We want the band gap of MgZn3S4 (P3m1) to equal 2.20 eV, within 0.01 eV. The setting we vary is the biaxial strain in the (0001) plane. Each run is a PBEsol calculation in the unnamed plane-wave code. Only the following settings can be chosen for a run: -1.5, -0.75, 0, +0.75 and +1.5 %.

The first run is at 0 %. It gives 2.22 eV. The target is lower than this. With only one run, the direction is unknown. So we also calculate at -0.75 %, which yields 2.23 eV. A linear estimate from the last two runs points to about +1.50 %. We cannot use that exact value. The closest setting is +1.5 %, and it gives 2.14 eV. The results at 0 % and +1.5 % bracket the target. We choose +0.75 %, a setting between the two. The result is 2.19 eV. The result is close enough to the target of 2.20 eV. We can stop the search now. One last step is an interpolation between the runs. By that estimate, exactly 2.20 eV lies at about +0.500 %.